To find the strain along [001] under uniaxial stress that brings the volume per atom of Co (fcc) to 10.84 Å³ within 0.01 Å³, a series of PET-OMat-S calculations was run in UPET 0.3.1. Calculations are, however, available only at -3, -2, -1 and 0 %, so the answer must be drawn from these settings alone.

At 0 %, the calculation yields 10.89 Å³. Because stretching a crystal usually gives it more volume, a value that is too high indicates which side of the range to explore. The next run, at -2 %, yields 10.81 Å³.

A linear estimate from the last two points places the target near -1.3 %, so the next run is at -1 %, the closest setting available. It gives 10.84 Å³. This agrees with the target of 10.84 Å³ to within the tolerance, and the search ends after three runs.